For 9 crystals of three elements, the question is which one has an effective electron mass of 0.19 mₑ within 0.04 mₑ. Runs use PBEsol with SIESTA 5.4.2, one crystal at a time. All crystal structures are those relaxed with PBE before the present runs. Known band gap of the candidates, from earlier calculations:

```
candidate             band gap (eV)
ZnWO4 (P2/c)                  2.752
Ga3InP4 (Cm)                  0.883
VCoSi (half-Heusler)          0.555
YGaO3 (R3c)                   3.296
ScCuSe2 (I-42d)               1.135
ScInN2 (Cmmm)                 0.977
Zr3Hf2O10 (C2/m)              3.292
ZnSiH6 (Imma)                 1.282
Si2CN4 (Aea2)                 4.182
```

Among crystals of three elements, a larger band gap has mostly gone with a larger effective electron mass in earlier results. The choice of the next candidate relies on this, within crystals of three elements only. A first calculation for ZnSiH6 yields 0.36 mₑ. Too high: the search moves to a smaller band gap, choosing Ga3InP4 (0.883 eV). The result is 0.11 mₑ. A straight line through the last two results puts the target at a band gap of about 1.011 eV. ScInN2 comes nearest among those left (0.977 eV) and gives 0.16 mₑ. The search stops here, since this crystal meets the target. Total: three runs.